Among 14 crystals of space group P-3m1, I searched for one with a formation energy of -2.342 eV/atom, to within 0.090 eV/atom, calculating candidates one by one with WC in SIESTA 5.4.2.

Below are the candidates with their known mean atomic mass.

```
candidate   mean atomic mass (u)
In2Cu9Sn                   76.69
RbLiCu2Te2                 79.12
Na2HgCl3                   58.82
NaLiCu2Te2                 68.70
Sr3ZrTi2O9                 39.59
RhRu5                     101.38
ScAlCu2O4                  32.88
GaCu6Sn                    71.21
TiCuS2                     43.88
InAgSn2                   115.03
CuAuSn2                   124.48
Zr2MoN3                    53.40
Pb3Te2S                   151.48
Hf2TiN3                    74.48
```

I rely on a trend seen in earlier results for crystals of space group P-3m1: those with a higher mean atomic mass mostly have a higher formation energy. The first candidate is Zr2MoN3, and its formation energy comes out as -1.593 eV/atom. That is too high, so I take a crystal with a lower mean atomic mass: ScAlCu2O4, with 32.88 u. It gives -2.300 eV/atom. That matches the target of -2.342 eV/atom, so the search ends here after two runs.